Finding the biaxial strain in the (0001) plane that gives Se (P3_221) a target in-plane stress

The aim of this search is to find the biaxial strain in the (0001) plane at which the in-plane stress of Se (P3_221) reaches −0.165 GPa, within 0.030 GPa. Each run is a PBE+D3(BJ) calculation in Quantum ESPRESSO 7.5. Runs are available only at the following settings: -1, -0.5, +0.5 and +1 %.

The search starts at +0.5 %, where the result is 0.149 GPa.

Because more stretching needs more tensile stress, and the value so far is too high, the workflow moves to −0.5 %. This run gives −0.152 GPa.

This result is within the tolerance, so the search ends here.